The aim is to find the share of Se replaced by S at which the Debye temperature of MgSe (wurtzite) reaches 261 K, to within 5 K. Calculations with PET-MAD-S 1.6 in UPET 0.3.1 are used for this. Calculations are restricted to 0, 33.3, 50, 83.3 and 100 %, with no values in between.

At 50 %, the first result is 300 K. Too high, but a single run cannot show which way to go. A second run at 83.3 % gives 340 K. A straight line through the last two runs reaches the target at about 18 %. The nearest available setting is 33.3 %, which gives 283 K. Drawing a straight line through the last two results gives about 14 %, so the next run is at 0 %, the nearest setting. It gives 259 K. That is close enough to 261 K, and the search finishes here.